### A target shear modulus among crystals of space group F-43m

The aim is a shear modulus of 47 GPa, within 4 GPa, among 8 crystals of space group F-43m. Each candidate gets its own PBEsol calculation in ABINIT 10.8.3.

From earlier runs, the formation energy of each candidate is as follows.

\begin{tabular}{lr}
\hline
candidate & formation energy (eV/atom) \\
\hline
SnSiO4 & -1.988 \\
LiMgRhSn & -0.539 \\
Li2ZnAl & -0.221 \\
TaRuW2 & -0.037 \\
TiSiO4 & -2.946 \\
TaNbW2 & -0.073 \\
LiMgAgSn & -0.298 \\
TaW2Mo & -0.114 \\
\hline
\end{tabular}

For crystals of space group F-43m, past results show a higher formation energy usually together with a higher shear modulus. Candidates are picked accordingly.

First candidate: TaW2Mo, with a shear modulus of 127 GPa. The result lies above the target, so the search moves to a lower formation energy. SnSiO4, at −1.988 eV/atom, gives 22 GPa. Too low. Next is LiMgRhSn, which has a higher formation energy (−0.539 eV/atom), giving 47 GPa. Close enough to 47 GPa. This crystal is the one, found after three runs.